The question is at what biaxial strain in the (100) plane the volume per atom of Cd3Br4Cl2 (P-1) reaches 26.58 Å³, to within 0.07 Å³. It is answered by calculations with MACE-MPA-0+D3(BJ) in MACE. We can run at -3.6, -2.4, -1.2 and 0 % and at no other settings.

First run at 0 %: 27.58 Å³.

−2.4 % was chosen next because stretching a crystal usually gives it more volume and the last value was too high. It comes out at 26.62 Å³.

Inside the tolerance, so no further runs are needed. Two runs in all.